Target: a maximum gap near the Fermi level of 5.002 eV, tolerance 0.200 eV, among 14 point defects in crystals that contain scandium. The calculations use r2SCAN in the unnamed code and treat one candidate at a time.

The table lists the distance to the site's neighbours of every candidate, taken from earlier calculations.

| candidate | crystal structure | defect | mean distance to neighbours (Å) |
|---|---|---|---|
| Sc2S3 | Fddd | Bi-doped, cell of 40 atoms | 2.973 |
| Sc4C3 | I-43d | Ge-doped, cell of 28 atoms | 2.507 |
| Sc2GaIn2N5 | R3m | C-doped, cell of 40 atoms | 2.276 |
| Sc3In2N5 | C2/m | 25% Cd | 2.377 |
| BaScCuSe3 | Cmcm | Bi-doped, cell of 36 atoms | 2.602 |
| ScAl2N3 | P6_3mc | 4.17% C | 2.046 |
| ScAl3C3 | P6_3/mmc | Sn-doped, cell of 56 atoms | 2.170 |
| ScAlInN3 | P-3m1 | Hf-doped, cell of 48 atoms | 2.210 |
| ScTaO4 | P2/c | 12.5% Hf | 2.082 |
| YScInN3 | P3m1 | La-doped, cell of 36 atoms | 2.469 |
| SrSc2O4 | Cmcm | Bi-doped, cell of 42 atoms | 2.339 |
| LuScSi2O7 | C2 | F-doped, cell of 33 atoms | 1.676 |
| Sc2GeTe2Se2 | Imm2 | 10% As | 2.693 |
| Sc2Ge2O7 | C2/m | In-doped, cell of 33 atoms | 2.010 |

Earlier results on point defects in crystals that contain scandium guide the selection. Where the distance to the site's neighbours is larger, the maximum gap near the Fermi level is mostly smaller.

The search begins with Hf-doped ScAlInN3, whose maximum gap near the Fermi level is 2.029 eV.

Since the value is too low, we choose In-doped Sc2Ge2O7, whose distance to the site's neighbours is smaller at 2.010 Å. Its result is 3.459 eV.

From a straight line through the last two points, the target falls at a distance to the site's neighbours of about 1.794 Å. We take F-doped LuScSi2O7 (1.676 Å), the nearest one left, and get 4.943 eV.

This is the crystal sought. The search takes three runs in all.